Here the question is which crystal among 16 crystals of space group P6/mmm reaches an elastic constant C33 of 396.31 GPa, within 20.00 GPa. We calculate the elastic constant C33 candidate by candidate with MACE-MPA-0 in MACE 0.3.16.

For every candidate the formation energy is known from earlier calculations, and the table below summarises these values.

```
candidate   formation energy (eV/atom)
Li2LaAl3                         -0.31
ThCu2                            -0.21
GaIr3Ge2                         -0.20
CoRuSn2                          -0.01
MgCo6Si6                         -0.42
Cs2Cd3SeN2                        0.13
YCo3Ir2                          -0.20
TaB2                             -0.67
ZrCo6Si6                         -0.58
GaCo3Ge2                         -0.27
TaCo6Ge6                         -0.19
GaRh3Ge2                         -0.45
NbCo6Si6                         -0.50
ScPt5                            -0.50
In2Ni3Au                         -0.05
KFe2Hg9                           0.18
```

The choice of candidates is guided by earlier results for crystals of space group P6/mmm, in which a higher formation energy mostly comes with a lower elastic constant C33.

1. We begin the search with KFe2Hg9, obtaining an elastic constant C33 of 28.82 GPa.
2. The result lies below the target. Following the rule of thumb, we pick a crystal whose formation energy is lower, namely NbCo6Si6 (-0.50 eV/atom), and obtain 409.95 GPa.

This matches the target of 396.31 GPa, so the search stops after two runs.